### Band gap across crystals of three elements: a screening study

Among 10 crystals of three elements, the search is for one with a band gap of 2.6 eV within 0.1 eV, using HSEsol calculations in the unnamed code, one candidate at a time. The crystal structures had been relaxed with r2SCAN+rVV10 before these calculations.

The following table gives the mean atomic mass of each candidate, which is already known.

| candidate | structure | mean atomic mass (u) |
|---|---|---|
| Ag2ReCl6 | R-3 | 68 |
| CrH2O2 | Cmc2_1 | 17 |
| GeSb2S4 | I-4m2 | 63 |
| CdSn5S6 | Pm | 75 |
| GeSb2S4 | R3m | 63 |
| MgGe5O6 | Pmm2 | 40 |
| Li2ReCl6 | R-3 | 46 |
| Sc2CCl2 | P-3m1 | 35 |
| CrClO | Pmmn | 34 |
| MgSn5O6 | Pmm2 | 59 |

The choice draws on earlier results for crystals of three elements: those with a higher mean atomic mass mostly show a smaller band gap. The search opens with CdSn5S6, which gives 0.9 eV. With the result too low, Li2ReCl6 is chosen for its lower mean atomic mass of 46 u. It yields 2.6 eV. Here the search stops, since this crystal meets the target within the tolerance.